This brief searches 9 crystals of the CdI2 type for one whose volume per atom is 28.2 Å³, to within 0.6 Å³. Each candidate is calculated in turn with r2SCAN, using VASP.

Each candidate is listed here with its mean atomic mass, which needs no new calculation.

```
candidate	mean atomic mass (u)
TiTe2	101
Sn2O	84
Ti2O	37
ZrSe2	83
TiSe2	69
SnO2	50
ZrS2	52
TiS2	37
CdI2	122
```

Earlier results indicate that, for crystals of the CdI2 type, the volume per atom is mostly larger where the mean atomic mass is higher. The choice of candidates follows this pattern.

The search begins with TiSe2. Its volume per atom is 23.1 Å³.

The value falls short of the target, so the next choice is Sn2O, whose mean atomic mass is higher at 84 u. Its result is 19.7 Å³.

For Sn2O, the result moved away from the target. This shows that the mean atomic mass is not the whole story. The search goes on from here. Since the value is too low, we turn to CdI2, with a higher mean atomic mass of 122 u. The result is 38.2 Å³.

Next comes TiTe2, whose mean atomic mass of 101 u is closest to the linear estimate of 101 u. Its result is 28.3 Å³.

This is the crystal that was sought, and no further candidates need to be checked.